To identify which of 9 crystals that contain arsenic reaches a shear modulus of 35.7 GPa within 2.0 GPa, the shear modulus is calculated candidate by candidate with MACE-MPA-0 as implemented in MACE. Values of the formation energy are available from earlier calculations for all candidates and are collected in the table below.

```
candidate              formation energy (eV/atom)
K2TaAsO6 (Fm-3m)                           -2.102
GaAlAs2 (P3m1)                             -0.420
Ga3In3As4N2 (Pm)                           -0.109
Tl3AsSeS2 (Cm)                             -0.320
BaLi2MgAsPO8 (P3)                          -2.487
ScNiAs (half-Heusler)                      -0.977
Ca3BiAs2P (P-6m2)                          -0.551
Ag3AsO3 (R3c)                              -0.634
Ca2MgAs2H4O10 (P-1)                        -2.016
```

In earlier results for crystals that contain arsenic, crystals with a higher formation energy were mostly found to have a lower shear modulus, and this was taken into account in choosing the next candidate.

1. A value of 3.9 GPa is found for the first candidate, Tl3AsSeS2.
2. This result is too low, so a crystal with a lower formation energy is taken next: ScNiAs, with a formation energy of -0.977 eV/atom. It gives 68.1 GPa.
3. A linear estimate from the two most recent results suggests a formation energy of roughly -0.645 eV/atom. The closest candidate left is Ag3AsO3, at -0.634 eV/atom, which yields 14.8 GPa.

No further crystal was identified. From the results obtained so far and the rule used to guide the search, the desired crystal is expected to have a formation energy between -0.977 eV/atom and -0.634 eV/atom, yet none of the remaining candidates falls in this interval. The closest value was found for Ag3AsO3, at 14.8 GPa.